Sought is the one among 13 crystals that contain hafnium whose band gap equals 0.8 eV within 0.1 eV. Each candidate is calculated in turn with PBE using GPAW. All calculations use structures relaxed beforehand with LDA. The following table lists the known mean atomic mass of every candidate.

| candidate | mean atomic mass (u) |
|---|---|
| HfSi7C8 (P3m1) | 29.45 |
| Hf3Ga3Mo2 (P6_3/mcm) | 117.07 |
| Hf3TiO8 (Pmm2) | 59.28 |
| HfTi2Fe (P4/mmm) | 82.52 |
| Sc2ZrHfIn2Co4 (Amm2) | 82.50 |
| HfTa2NbSi4 (Pmm2) | 93.20 |
| Sr2HfTiO6 (Amm2) | 49.76 |
| BaCaHf2O6 (Pm) | 63.04 |
| Mg2HfGeO6 (R3) | 39.57 |
| Hf4C3N (Pm-3m) | 95.50 |
| HfWO5 (I4mm) | 63.19 |
| Zr2Hf4C3N3 (C2/m) | 81.21 |
| ZrHfS4 (Pmmn) | 66.33 |

For crystals that contain hafnium, earlier results point to a trend: a higher mean atomic mass mostly comes with a smaller band gap. The choice of candidates follows it.

The first candidate is Hf3TiO8, with a band gap of 2.8 eV. Since the result is too high, the next candidate has a higher mean atomic mass. HfTa2NbSi4, with 93.20 u, gives 0.0 eV. A straight line through the last two results puts the target at a mean atomic mass of about 83.51 u. Of the candidates left, HfTi2Fe comes nearest (82.52 u), and it gives 0.0 eV. Since the result is too low, the next candidate has a lower mean atomic mass. ZrHfS4, with 66.33 u, gives 0.8 eV. The target of 0.8 eV is met within the tolerance by this crystal, and no further candidates are needed.